Using r2SCAN in GPAW, we search for the biaxial strain in the (111) plane that gives Ga (I-43d) a volume per atom of 17.74 Å³, within 0.02 Å³. Only the settings -1, -0.5, 0, +0.5 and +1 % were available for the calculations.

At 0 %, the first calculation gives 17.87 Å³. The value so far is too high. Since stretching a crystal usually gives it more volume, the next setting should lie on the side that corrects this, so we try -1 %, which gives 17.71 Å³.

With the target between the results at -1 % and 0 %, -0.5 % is the natural next choice. It gives 17.80 Å³. The search ends without a match. The target of 17.74 Å³ falls between the results for the neighbouring settings -1 % and -0.5 %, but both miss it by more than the tolerance. Of the two, -1 % comes closest with 17.71 Å³, and a straight line between them meets the target at about -0.83 %.

For reference, every run from this section is collected in the following table, in the order it was carried out.

```
strain (%)  volume per atom (Å³)
0                          17.87
-1                         17.71
-0.5                       17.80
```